Which of 12 films with (010) faces has an ionisation energy of 5.92 eV, within 0.20 eV? The ionisation energy is calculated for one candidate at a time. The calculations use PBE0@PBE in GPAW 26.7.0. Before these calculations, the structures were relaxed. The method for that step was PBE.

Earlier calculations give the band gap of each candidate. The table lists them.

```
candidate,crystal structure,film,band gap (eV)
CaF2(010),–,"8 Å, F at the surface",8.7
AlGaInP3(010),Cm,6.0 Å,2.0
AlGa2P2N(010),Cm,5.5 Å,2.3
Sr2HfO4(010),Pbam,10.3 Å,5.1
Ga4TeSe5(010),–,"12 Å, Te at the surface",2.7
Ca2BrF3(010),–,"8 Å, Br at the surface",4.7
SiO2(010),Cc,8.8 Å,4.3
AlGa2InP4(010),Cm,9.9 Å,2.4
ZrO2(010),P2_1/c,10.5 Å,4.2
Ca2ClF3(010),–,"8 Å, Cl at the surface",5.9
YF3(010),Pnma,3.5 Å,9.8
Ga4Se5S(010),–,"12 Å, S at the surface",2.9
```

The choice is guided by earlier results. In films with (010) faces, the band gap and the ionisation energy mostly rise together. A larger band gap points to a higher ionisation energy.

The first candidate is ZrO2(010). Its ionisation energy comes out at 5.22 eV. That is too low. So the next crystal should have a larger band gap. The choice is Sr2HfO4(010), with a band gap of 5.1 eV. It gives 6.00 eV. This crystal meets the target of 5.92 eV. The search is complete.